The search concerned Al2AsP (R3m): at which thickness of a film with (11-20) faces would its band gap be 1.550 eV, within 0.020 eV? It was carried out with HSE06 in VASP 6.6.1. The calculations started from structures that had already been relaxed with PBE. Calculations could be performed at 6, 9.9, 13.9 and 17.9 Å, and at these settings alone.

A first run was made at 6 Å. It gave 0.979 eV. The opening run sat at the limit of the available settings and fell short of the target. With every remaining setting lying on one side, 9.9 Å followed and gave 1.543 eV. It fell within the tolerance, so the search stopped at this point.